At which thickness of a film with (010) faces does the electron affinity of Hg4TeSeS2 (Cm) come to 4.56 eV, within 0.04 eV? The question is addressed by calculations with PBEsol, carried out in VASP. Calculations are available only at 4.3, 6.5, 8.6 and 10.8 Å, so the question can be answered only for these settings.

For the first run, at 4.3 Å, the value obtained is 4.10 eV.
Because the opening run at the extreme end of the range already produced a value below the target, the search could move in one direction only. At 8.6 Å the result was 4.62 eV.
The runs at 4.3 Å and 8.6 Å fall on either side of the target. A run at 6.5 Å, between them, gives 4.53 eV.
In total three runs were needed, as this result falls within the tolerance.

Listed in the table that follows are all of the runs discussed above, from first to last.

```
thickness (Å)  electron affinity (eV)
4.3                              4.10
8.6                              4.62
6.5                              4.53
```